# Searching among crystals of space group P2_1/c for a target band gap

Which of 8 crystals of space group P2_1/c has a band gap of 1.311 eV, within 0.200 eV? To answer this, the band gap was calculated one candidate at a time using PBE+D3(BJ) in CP2K.

For each of the candidates, the mean nearest-neighbour distance had already been calculated previously, and the values are listed below.

| candidate | mean nearest-neighbour distance (Å) |
|---|---|
| P2Se3 | 2.3146 |
| Ca2SiO4 | 1.8331 |
| Ca2GeO4 | 1.9267 |
| P2Te3 | 2.5792 |
| P2S3 | 2.1449 |
| K2Cd2O3 | 2.3288 |
| K2Zn2O3 | 2.1514 |
| AgF2 | 2.1025 |

For crystals of space group P2_1/c, earlier results indicate that a larger mean nearest-neighbour distance usually goes together with a smaller band gap. This helped in deciding which candidate to try.

1. The first candidate is Ca2SiO4, whose band gap comes out as 4.798 eV.
2. Because the last result is too high, K2Cd2O3 was taken next, as its mean nearest-neighbour distance of 2.3288 Å is larger, and the calculation gives 0.670 eV.
3. The last two results give a straight line that reaches the target at a mean nearest-neighbour distance of roughly 2.2518 Å, and P2Se3, whose mean nearest-neighbour distance of 2.3146 Å is nearest among those left, gives 0.575 eV.
4. Contrary to the rule of thumb, the result for P2Se3 went away from the target, showing that the mean nearest-neighbour distance is not all that counts, and so the search carries on. Since the result is too low, I chose a crystal with a smaller mean nearest-neighbour distance next, namely K2Zn2O3 (2.1514 Å), and it gives 1.492 eV.

That is within the tolerance, which identifies this crystal as the one being searched for.